Maximum zone-centre phonon frequency without LO shift of Li2O (antifluorite) as a function of biaxial strain in the (001) plane

Task: find the biaxial strain in the (001) plane at which Li2O (antifluorite) has a maximum zone-centre phonon frequency without LO shift of 546 cm⁻¹, give or take 2 cm⁻¹. Each run uses rigid-ion Morse in LAMMPS. Calculations can be run at 0, +1.2, +2.4 and +3.6 %, and at no other setting.

A first calculation at 0 % gives 561 cm⁻¹. Starting at an extreme setting gave a value that was too high. Only one direction is now open. The next run uses +1.2 % and returns 547 cm⁻¹. This is within the tolerance, so the search ends.